**Which biaxial strain in the (001) plane brings LiInO2 (P4/nmm) to the wanted band gap**

Here is how I looked for the biaxial strain in the (001) plane that brings the band gap of LiInO2 (P4/nmm) to 1.632 eV, within 0.005 eV. All runs used r2SCAN+D3(BJ) in GPAW. The crystal structures were relaxed with PBE+D3(BJ) before these calculations. The setup allows runs at -1.5, -0.75, 0, +0.75 and +1.5 %, but not at any other setting.

The run at 0 % came first, with 1.653 eV. The value was above the target, so I added a run at −1.5 % to see the direction. That gave 1.606 eV. Drawing a straight line through the last two results puts the target near −0.67 %, so I went to the closest setting, −0.75 %, and got 1.630 eV. This lands close enough to the target of 1.632 eV, and the search ended after three runs.